**Searching germanium-doped crystals for the desired substitution energy**

This section follows a search through 9 germanium-doped crystals for a substitution energy of 2.826 eV, with a tolerance of 0.100 eV, where each candidate was calculated in turn with SG4 in VASP 6.6.1.

For each candidate, the distance to the site's neighbours is already known from previous calculations and is shown below.

| candidate | crystal structure | defect | mean distance to neighbours (Å) |
|---|---|---|---|
| CdCu2SiS4 | Pmn2_1 | Ge-doped, cell of 32 atoms | 2.238 |
| SrSnO3 | Imma | Ge-doped, cell of 30 atoms | 1.938 |
| SrSiO3 | cubic perovskite | Ge-doped, cell of 40 atoms | 1.895 |
| ZnCuAgSiTe4 | I-4 | Ge-doped, cell of 32 atoms | 2.632 |
| ScSiSe3 | – | Ge-doped, sheet, cell of 40 atoms | 2.356 |
| InP | rock salt | Ge-doped, cell of 32 atoms | 2.814 |
| FeSi | CsCl type | Ge-doped, cell of 32 atoms | 2.397 |
| Ca3SnO | Pm-3m | Ge-doped, cell of 40 atoms | 3.346 |
| ZrSiO4 | I4_1/amd | Ge-doped, cell of 36 atoms | 1.732 |

For germanium-doped crystals, previous results indicate that the substitution energy is mostly lower when the distance to the site's neighbours is larger, and the search made use of this. The first calculation, for Ge-doped CdCu2SiS4, gives a substitution energy of 0.902 eV. The value is too low, which points to a crystal with a smaller distance to the site's neighbours, and Ge-doped ZrSiO4, whose distance to the site's neighbours is 1.732 Å, yields 3.665 eV. From a straight line through the last two results, the target should lie at a distance to the site's neighbours of about 1.886 Å. Among the remaining crystals, Ge-doped SrSiO3, at 1.895 Å, is closest and gives 2.816 eV. This is the crystal the search was looking for, so no further candidates were examined.